Exercise: the biaxial strain in the (010) plane that gives GaInTe2 (I222) a chosen volume per atom

Find the biaxial strain in the (010) plane at which GaInTe2 (I222) has a volume per atom of 28.903 Å³, within 0.050 Å³. The runs use PBEsol in the unnamed plane-wave code. Only the settings -1, 0, +1 and +2 % can be used for runs.

The first run, at 0 %, gives 28.527 Å³. Because stretching a crystal usually gives it more volume, a result that is too low calls for +2 % next. It gives 29.152 Å³.

By a straight line through the last two runs, the target lies at about +1.2 %. Running +1 %, the closest available, yields 28.872 Å³. This lies within the tolerance, so the search ends after three runs.